### Adjusting thickness of a film with (110) faces to reach a target mean nearest-neighbour distance for ZnO (zinc blende)

The aim is to find the thickness of a film with (110) faces at which the mean nearest-neighbour distance of ZnO (zinc blende) reaches 1.930 Å, within 0.001 Å. This is determined with MACE-MPA-0+D3(BJ) calculations in MACE. Runs are available at 6.4, 8.1, 9.7 and 11.3 Å and at no intermediate or further settings.

The first run, at 9.7 Å, gives 1.949 Å. This is too high. Since one run does not show which direction to go, a second run is made at 8.1 Å. It gives 1.945 Å. The last step did not go far enough, although the direction was correct. The run at 6.4 Å gives 1.930 Å. The result is within the tolerance, which ends the search. In total, three runs were needed.